Target: formation energy equal to -2.413 eV/atom within 0.040 eV/atom, among 11 crystals of space group P2/c. Method PBE+U, code VASP, one candidate per run.

The volume per atom of each candidate is known from earlier calculations:

```
candidate  volume per atom (Å³)
V2Ag6O7                   15.83
Cr4PbO9                   10.86
CrNiCu2O4                 11.37
LuFeRe2O8                 12.06
EuZnW2O8                  14.21
CrAgF4                    14.89
Li2VTlO4                  11.12
CsV2CoO7                  13.57
Rb2VFeF8                  16.23
RbV2NiO7                  13.09
Li2MnCoO4                  9.05
```

Among crystals of space group P2/c, a larger volume per atom has mostly gone with a lower formation energy in earlier results, so the search uses that.

The calculated formation energy of Li2MnCoO4, the first candidate, is -1.945 eV/atom. Too high, so next a crystal with a larger volume per atom: Li2VTlO4 (11.12 Å³), which gives -1.953 eV/atom. The result is too high. RbV2NiO7, whose volume per atom is 13.09 Å³ and so larger, gives -2.036 eV/atom. That is above target. Next is CrAgF4, with a larger volume per atom of 14.89 Å³. Result: -2.427 eV/atom. This crystal meets the target within the tolerance. Total: four runs.